We seek the biaxial strain in the (001) plane at which Si2Ge3Sn (I-4m2) has a maximum zone-centre phonon frequency without LO shift of 376.18 cm⁻¹ (tolerance 1.00 cm⁻¹). The maximum zone-centre phonon frequency without LO shift is calculated with PBEsol, using VASP 6.6.1. Calculations can only be run at the following settings: 0, +1, +2 and +3 %.

A first calculation at +3 % yields 359.10 cm⁻¹. Since the first run was already at an end of the range and came out too low, all remaining settings lie on one side. +2 % is next and gives 368.57 cm⁻¹. A linear estimate from the last two runs puts the target near +1.2 %. We take the closest setting, +1 %, and obtain 376.52 cm⁻¹. That lies within the tolerance, and the search is complete after three runs.

The table below lists every run described above, in the order in which it was carried out.

| strain (%) | max. phonon at Γ, no LO shift (cm⁻¹) |
|---|---|
| 3 | 359.10 |
| 2 | 368.57 |
| 1 | 376.52 |